Determining the share of In replaced by Al that yields a target mean nearest-neighbour distance in In2AsP (R3m)

Calculations with PBE in VASP are used to find the share of In replaced by Al at which the mean nearest-neighbour distance of In2AsP (R3m) matches 2.4513 Å, with a tolerance of 0.0100 Å. Runs were possible at 0, 25, 50, 75 and 100 % only, and the discussion below is confined to these settings.

The first calculation, at 100 %, gives 2.4095 Å.

With the initial run placed at the end of the range and its result lying below the target, every remaining candidate setting lies on a single side. Of these, 50 % is taken next, and it gives 2.4714 Å.

A linear estimate based on the last two runs places the target near 66 %. The closest setting that can be used is 75 %, and there the result is 2.4469 Å.

This is sufficiently close to the target value of 2.4513 Å, and the search ends here.